# Search over pressure for a given mean nearest-neighbour distance of LiNbO3 (R-3c)

The aim of this series of runs is to find the pressure at which the mean nearest-neighbour distance of LiNbO3 (R-3c) reaches 1.9708 Å, within 0.0030 Å. Each run is a PBEsol calculation in Quantum ESPRESSO 7.5. The settings available for runs are 0, 3, 6 and 9 GPa, and each run uses exactly one of them.

Starting at 3 GPa, the value obtained is 1.9447 Å.

The value so far was too low, and since pressure usually brings the atoms closer together, the search moved to 0 GPa, which gave 1.9698 Å. This meets the target of 1.9708 Å within the tolerance, and the search stopped after two runs in total.